The aim is to find the biaxial strain in the (0001) plane at which ZnCdSn2O6 (R3) has a minimum direct gap of 1.43 eV, to within 0.01 eV. Each trial setting is calculated with PBE using GPAW. The atomic positions and cell shapes had already been relaxed with PBEsol, not with the method used for these calculations. Runs are available at -0.5, 0, +0.5 and +1 % and at no other settings.

The first run, at 0 %, gives 1.39 eV. This is too low. With a single run we cannot tell which direction to move, so a second run is made at +1 %. It gives 1.31 eV. Drawing a straight line through the last two points puts the target near -0.50 %. We run the closest available setting, -0.5 %, and obtain 1.43 eV. With this result inside the tolerance, we stop after three runs.